The target is a lattice parameter c of 11.104 Å for InAgSe2 (I-42d), with an accepted deviation of 0.040 Å. The required share of In replaced by Al is found from a series of HSE06 calculations in VASP. No setting other than 0, 25, 50, 75 and 100 % can be used in a run.

Starting at 75 %, the first result is 11.185 Å. As the value exceeds the target and the direction of change is not yet known, a further run at 50 % is carried out. It yields 11.426 Å. The value moved away from the target. The setting is therefore changed in the opposite direction, to 100 %, where 10.969 Å is obtained. No setting meets the tolerance. The target of 11.104 Å lies between the results for the neighbouring settings 75 % and 100 %, but neither result is close enough. The closest is 75 %, with 11.185 Å. A straight line between the two results reaches the target at about 84 %.